Which number of layers gives PbO (P4/nmm) a band gap of 1.946 eV, within 0.070 eV, is the question here, and calculations with r2SCAN+rVV10 in the unnamed code settle it. Runs are available at 1, 2, 3 and 4 layers and at no other settings.

We begin at 2 layers and obtain 2.323 eV. The value lies above the target. One run alone does not reveal the direction, so we try 1 layer next and obtain 3.236 eV. Going the wrong way with the last step, we try 4 layers on the other side instead and find 1.745 eV. The results at 2 layers and 4 layers fall on either side of the target. A run at 3 layers, in between, gives 1.909 eV. The value now falls within the tolerance, which ends the search after four runs.